Here the goal is a formation energy of -0.88 eV/atom, to within 0.02 eV/atom, and the candidates are 13 crystals that contain silver. Using r2SCAN in VASP, we calculate them one at a time. We can start from earlier results, which give the following values of mean nearest-neighbour distance for the candidates.

| candidate | mean nearest-neighbour distance (Å) |
|---|---|
| Cu3AgCl4 (P-43m) | 2.3606 |
| CuAgP2Se2 (Pmc2_1) | 2.2662 |
| CuAg6Pt7 (Amm2) | 2.7555 |
| AgPSe2 (C2/m) | 2.3817 |
| GaAgSe2 (P3m1) | 2.5768 |
| AgPt (R-3m) | 2.7924 |
| Ag2CO3 (P2_1/m) | 1.5994 |
| AgSbTeSe (I-4m2) | 2.8591 |
| Ag2SeO4 (Fddd) | 1.8606 |
| AgAu2PSe4 (I-42m) | 2.3984 |
| Ag4TeSe (Pc) | 2.7605 |
| LiZn3Ag4 (Im-3m) | 2.7133 |
| CdAg2GeTe4 (I-42m) | 2.6929 |

Earlier results for crystals that contain silver offer a useful guide: those with a larger mean nearest-neighbour distance mostly have a higher formation energy as well.

First up is Cu3AgCl4, and its formation energy is -0.55 eV/atom. The result is above the target, so we turn to a crystal with a smaller mean nearest-neighbour distance, namely Ag2SeO4 (1.8606 Å), which gives -0.56 eV/atom. That is too high, so the next pick has a smaller mean nearest-neighbour distance: Ag2CO3, at 1.5994 Å. It gives -0.87 eV/atom. This is the crystal we were looking for.